## Finding the biaxial strain in the (111) plane that gives ScRu (CsCl type) a wanted volume per atom

Our aim is to tune the biaxial strain in the (111) plane until the volume per atom of ScRu (CsCl type) equals 16.86 Å³ within 0.02 Å³, with every step computed using PBE in Quantum ESPRESSO. The calculations, however, can only be carried out at 0, +1, +2 and +3 %, and at no other settings.

We begin at 0 %, where the calculation yields 16.55 Å³. The result up to this point is too low. It is known that stretching a crystal usually gives it more volume, so the setting has to be shifted accordingly, and with +1 % the calculation gives 16.70 Å³. A straight line through the last two runs reaches the target at about +2.1 %. The nearest available setting is +2 %, and there the result is 16.86 Å³. This lies within the tolerance of the target, so the search ends here.